The minimum direct gap across crystals that contain selenium and the search for a target value

We ask which of 15 crystals that contain selenium has a minimum direct gap of 2.45 eV, within 0.08 eV, and calculate the minimum direct gap one candidate at a time with PBEsol in GPAW. Earlier calculations give the formation energy of each candidate, as the table lists.

```
candidate      structure  formation energy (eV/atom)
Mg5TeSe4            I4/m                      −1.156
Zn3HgSe4              Cm                      −0.536
Na5AlSe2S2          P2_1                      −1.112
Cd3SeS2             P31m                      −0.612
ZrHfPb2Se6            Cm                      −0.795
AlGaCu2Te2Se2         C2                      −0.381
KInSe2             I-42d                      −0.852
Zn2Al3InSe8           C2                      −0.732
Zn3Cd3Se2S4         P3m1                      −0.668
MgPb3Te2Se2         P3m1                      −0.393
CuSbSe2O8             Pm                      −0.678
Y2SeO2            I4/mmm                      −3.168
LiAsSe2              R3m                      −0.516
Zn3SnSe2S2          Cmm2                      −0.536
MgCd3SeS3           P3m1                      −0.803
```

Earlier results for crystals that contain selenium show that those with a higher formation energy mostly have a smaller minimum direct gap. This guides the choice of candidates.

KInSe2 comes first and gives 1.33 eV.

The result falls short of the target. We therefore pick Mg5TeSe4, whose formation energy is lower at −1.156 eV/atom, and obtain 1.65 eV.

Too low. The next candidate, Y2SeO2, has a lower formation energy (−3.168 eV/atom) and yields 2.49 eV.

This crystal is the one the search looks for, so it ends here.